Which of 9 films with (11-20) faces has a surface energy of 1.6 J/m², within 0.1 J/m²? We calculate the surface energy one candidate at a time with SevenNet-l3i5+D3(BJ) in SevenNet. Here is the mean nearest-neighbour distance of each candidate, as found in earlier calculations.

| candidate | crystal structure | film | mean nearest-neighbour distance (Å) |
|---|---|---|---|
| In3SbAs2(11-20) | P3m1 | 6.6 Å | 2.69 |
| CdAs2O6(11-20) | P-31m | 4.9 Å | 1.81 |
| WN2(11-20) | P-6m2 | 7.2 Å | 1.59 |
| ZrZnO3(11-20) | R3c | 7.9 Å | 1.99 |
| MgGeN2(11-20) | P3m1 | 4.8 Å | 1.86 |
| GaInAsP(11-20) | R3m | 6.2 Å | 2.42 |
| GdY2N3(11-20) | P-3m1 | 5.2 Å | 2.35 |
| Zn4Se3S(11-20) | R3m | 9.8 Å | 2.38 |
| ZnGeN2(11-20) | R3m | 8.1 Å | 1.86 |

For films with (11-20) faces, earlier results suggest a simple guide: a larger mean nearest-neighbour distance usually comes with a lower surface energy.

The first candidate is WN2(11-20), with a surface energy of 2.9 J/m².

With the result above the target, the next choice is ZrZnO3(11-20), which has a larger mean nearest-neighbour distance of 1.99 Å. Its result is 1.4 J/m².

With the result below the target, the next choice is ZnGeN2(11-20), which has a smaller mean nearest-neighbour distance of 1.86 Å. Its result is 1.5 J/m².

That meets the target of 1.6 J/m², and this crystal is the one we were after.